Which of these 15 crystals that contain hafnium has a density of 10.692 g/cm³, within 0.200 g/cm³? I calculated the density with PBE in VASP 6.6.1, one candidate at a time.

For each candidate the mean atomic mass is already known and given here.

| candidate | structure | mean atomic mass (u) |
|---|---|---|
| SrHfO3 | Imma | 62.8 |
| HfZn2GeO6 | R3 | 47.8 |
| Hf2CoRu2Si4 | Imm2 | 81.2 |
| Mg2HfSn2O8 | C2/m | 45.6 |
| ZrHfMo4 | F-43m | 108.9 |
| Hf2SiN4 | I-42d | 63.0 |
| Hf3Ti5N8 | P-4m2 | 55.4 |
| HfTaNb2Si4 | Pmm2 | 82.2 |
| HfTi2NbN4 | P2/m | 52.9 |
| Hf2TiC2N | P-3m1 | 73.8 |
| HfCdO3 | R3c | 67.8 |
| Hf2In2O7 | C2/m | 63.5 |
| HfSnS4 | Pmma | 70.9 |
| HfTaAlC | P-6m2 | 99.6 |
| ZrHfSiGeO8 | Pmmm | 41.5 |

For crystals that contain hafnium, earlier results point to a pattern: a higher mean atomic mass usually comes with a higher density. That is what I went by here.

1. The search starts at SrHfO3, whose density is 7.504 g/cm³.
2. To bring the value up I chose HfTaAlC, with a higher mean atomic mass (99.6 u). It gives 10.721 g/cm³.

This is the crystal I was looking for, so the search ends here.